**Finding the share of Mn replaced by Ti that gives Ca2Mn3O8 (C2/m) a set formation energy**

Goal: a formation energy of -2.916 eV/atom ± 0.050 eV/atom for Ca2Mn3O8 (C2/m), by varying the share of Mn replaced by Ti. Calculations: PBEsol, VASP. Runs are possible only at 0, 33.3, 66.7 and 100 %.

The first run, at 100 %, gives -3.252 eV/atom. Since the first run, at an end setting, already gave a value that is too low, only one side is left. Next: 66.7 %, giving -2.939 eV/atom. The result is close enough to -2.916 eV/atom, so the search is complete after two runs.